## Finding the thickness of a film with (10-10) faces that gives AlN (wurtzite) a set electron affinity

This section looks at the electron affinity of AlN (wurtzite). We look for the thickness of a film with (10-10) faces where it equals 3.07 eV, within 0.01 eV. All runs use PBEsol in GPAW. The crystal structures were relaxed with PBE before these calculations. Only the following settings are possible for the runs: 8.1, 10.8, 13.5 and 16.3 Å.

We start at 16.3 Å. The result is 2.97 eV.

The search started at one end of the range, and the result was too low. That leaves only the settings on one side. I chose 13.5 Å for the next run. The result was 3.01 eV.

The last step helped, but it was too small. The next run is at 10.8 Å, further on. It gives 3.07 eV.

That is close enough to the target of 3.07 eV. The search stops here.